We want to find the pressure that brings the mean nearest-neighbour distance of ZnCd3Te3Se (R3m) to 2.658 Å, within 0.002 Å. The mean nearest-neighbour distance is calculated with PBEsol, using VASP. Runs are possible at 0, 0.5, 1 and 1.5 GPa and at no other setting.

Starting at 0 GPa, the calculation gives 2.679 Å. The value so far is too high. Since pressure usually brings the atoms closer together, the next run moves to 0.5 GPa, which gives 2.670 Å. The straight line through the last two points crosses the target at about 1.17 GPa. Running at 1 GPa, the closest available setting, gives 2.661 Å. Going the same way, further than before, the run at 1.5 GPa gives 2.653 Å. Between 1 GPa and 1.5 GPa, two adjacent settings, the result passes through 2.658 Å, yet neither setting lands within the tolerance. The closest result is 2.661 Å, from 1 GPa. A linear estimate places 2.658 Å at roughly 1.19 GPa.